Calculations with PBEsol in VASP are used to find the strain along [1-100] under uniaxial stress at which the uniaxial stress of MgZn5O6 (P3m1) equals 1.6 GPa within 0.3 GPa. Only the settings -3, -1.5, +1.5 and +3 % are available for calculation, and no values in between can be run.

The first run, at -1.5 %, gives -1.8 GPa.

It is known that more stretching needs more tensile stress. Because the current value is too low, the next run used +1.5 % and obtained 1.8 GPa. Since the result is within the tolerance, the search ends.